The task is to find the pressure at which the lattice parameter a of Nb2Si3C5 (R3m) reaches 3.1713 Å, within 0.0020 Å. This is answered by calculations with PET-MAD-S 1.6 in UPET. The settings for which runs can be made are limited to 0, 2, 4 and 6 GPa. Values between or beyond these cannot be calculated.

The initial calculation at 0 GPa yields 3.1822 Å. It is known that pressure usually shortens the lattice parameters. As the value so far is too high, the next setting lies on the side this indicates, and the run at 4 GPa gives 3.1605 Å. The straight line through the two most recent results meets the target at roughly 2.0 GPa. At 2 GPa, the nearest setting available, the result is 3.1711 Å. The result agrees with the target of 3.1713 Å within the tolerance, so the search is complete after three runs.